The shear modulus of SiSn (zinc blende) depends on the share of Sn replaced by Ge. We seek the setting that gives 39.9 GPa, within 0.9 GPa, using calculations with PET-OMat-S in UPET. Only the settings 0, 25, 50, 75 and 100 % may be used for runs. Intermediate values are not accessible.

The first run, at 0 %, gives 36.1 GPa.

The first run was placed at one end of the range of settings, and its result came out too low. Only settings on one side are left to try, so the search moves to 25 %, which gives 37.4 GPa.

Drawing a straight line through the two most recent points, we expect the target at roughly 73 %. The closest setting we can use is 75 %. It gives 45.9 GPa.

A linear estimate from the last two results places the target near 40 %. We therefore run at 50 %, the nearest setting available, and obtain 40.5 GPa.

This value is close enough to 39.9 GPa, and the search is complete after four runs.